The aim was to find which of 11 crystals that contain germanium had a density of 8.0 g/cm³, within 0.2 g/cm³. The density was calculated for one candidate at a time with PBE in VASP. Known values of mean atomic mass for the candidates are listed below.

```
candidate	structure	mean atomic mass (u)
GeSnP6	Pm-3m	47
GeI	R-3m	100
GeBi2	rutile	164
Ca7Ge	Fm-3m	44
GeSn2P2	I4/mmm	74
CdGeAs2	R3m	84
SiGe2N2	P4/mbm	40
DyGe3P	P4/mmm	82
Cd2Ge	I4/mmm	99
Ga2Ge3O	P6/mmm	62
Li2GeN	I4/mmm	25
```

For crystals that contain germanium, earlier results indicated that the density is mostly higher where the mean atomic mass is higher. This was used to pick candidates.

The search began with GeSnP6, whose density came out as 4.4 g/cm³.

The value fell short of the target, so the search moved to a higher mean atomic mass, taking GeI (100 u). It gave 5.3 g/cm³.

Being too low, this pointed to a crystal with a higher mean atomic mass. The choice was GeBi2, with 164 u, and it gave 8.1 g/cm³.

This crystal met the target of 8.0 g/cm³ and was therefore the one sought.